Finding a crystal with a given maximum zone-centre phonon frequency without LO shift among crystals of space group Fm-3m

We seek, among 16 crystals of space group Fm-3m, a crystal with a maximum zone-centre phonon frequency without LO shift of 501 cm⁻¹. A deviation of 20 cm⁻¹ is accepted. Each candidate is calculated separately with PBEsol, using GPAW.

The mean nearest-neighbour distance of each candidate is known from earlier calculations. The values are listed below.

\begin{tabular}{lr}
\hline
candidate & mean nearest-neighbour distance (Å) \\
\hline
Na3Sb & 3.223 \\
KNa2TlF6 & 2.393 \\
Ba2SnPbO6 & 2.246 \\
TiZn3 & 2.638 \\
TaNb3 & 2.834 \\
Li3Hg & 2.810 \\
RbNa2BiI6 & 3.358 \\
Rb2PbCl6 & 2.767 \\
TaNi3 & 2.506 \\
BaMnF6 & 1.910 \\
La2MnGa6 & 2.640 \\
Cs2NaFeF6 & 2.233 \\
Rb2VF6 & 2.113 \\
NiW3 & 2.664 \\
K2NaAlF6 & 2.079 \\
RbTl2BiI6 & 3.339 \\
\hline
\end{tabular}

Earlier results for crystals of space group Fm-3m show a pattern. Those with a larger mean nearest-neighbour distance mostly have a lower maximum zone-centre phonon frequency without LO shift. This guides the choice of candidates.

1. We begin with TiZn3. The result is 251 cm⁻¹.
2. The result lies below the target. We therefore turn to a crystal with a smaller mean nearest-neighbour distance: K2NaAlF6, at 2.079 Å. Its value is 588 cm⁻¹.
3. A straight line through the last two results puts the target at a mean nearest-neighbour distance of about 2.223 Å. Of the remaining candidates, Cs2NaFeF6 comes nearest, at 2.233 Å. It gives 483 cm⁻¹.

The result matches the target of 501 cm⁻¹. This crystal is the one sought.